### Identifying, among crystals of space group P4mm that contain palladium, a crystal with the required density of states near the Fermi level

There are 8 crystals of space group P4mm that contain palladium to choose from, and the aim is a density of states near the Fermi level of 0.733 states/eV per atom, within 0.007 states/eV per atom. Each candidate's density of states near the Fermi level is computed separately at the r2SCAN level in VASP. The geometries used here are those obtained from an earlier relaxation with PBEsol.

The table below gives the mean atomic mass of each candidate, which is known in advance.

| candidate | mean atomic mass (u) |
|---|---|
| Fe4Co2NiPd | 63.3 |
| MnFeNiPd | 69.0 |
| MnFeCoPd | 69.0 |
| Co2Ni2PdPt3 | 115.9 |
| MnCoNiPd | 69.7 |
| MnCoPdPt | 103.8 |
| NiPdSiGe | 66.5 |
| Fe2Pd3Pt3 | 127.0 |

The choice is guided by earlier results for crystals of space group P4mm that contain palladium, in which the density of states near the Fermi level is mostly higher where the mean atomic mass is higher.

We begin with MnFeCoPd, which gives 0.644 states/eV per atom.

As the result falls short of the target, the next candidate should have a higher mean atomic mass. MnCoNiPd, with 69.7 u, yields 0.735 states/eV per atom.

As the value lies within the tolerance of the target, this crystal is the one sought, found after two runs.